Among 12 crystals that contain aluminium, we look for one with a minimum direct gap of 2.3 eV within 0.1 eV, calculating candidates one at a time with HSE06@PBE in GPAW. Before the calculations, each structure was relaxed with PBE.

Known values of mean atomic mass for the candidates are given below.

\begin{tabular}{lr}
\hline
candidate & mean atomic mass (u) \\
\hline
ZnAl2O4 (spinel) & 26 \\
Al2TeO6 (P4\_2/mnm) & 31 \\
Al6AsP5 (P3m1) & 33 \\
InAlN2 (Pmc2\_1) & 42 \\
AlH3 (R-3c) & 8 \\
Al2InP3 (P3m1) & 44 \\
AlInS3 (R-3c) & 48 \\
GaAlP2 (Pmc2\_1) & 40 \\
Al5GaP6 (P31m) & 33 \\
Al2SeS (Pmn2\_1) & 41 \\
NbAlO4 (C2/m) & 31 \\
K4LiAlF8 (C2/m) & 24 \\
\hline
\end{tabular}

For crystals that contain aluminium, earlier results indicate that the minimum direct gap is mostly smaller where the mean atomic mass is higher. This guides the choice.

For the first candidate, Al5GaP6, the minimum direct gap is 2.9 eV. This is too high, so a crystal with a higher mean atomic mass follows: GaAlP2 (40 u), which gives 2.3 eV. This result is within tolerance of the target, so this is the crystal sought.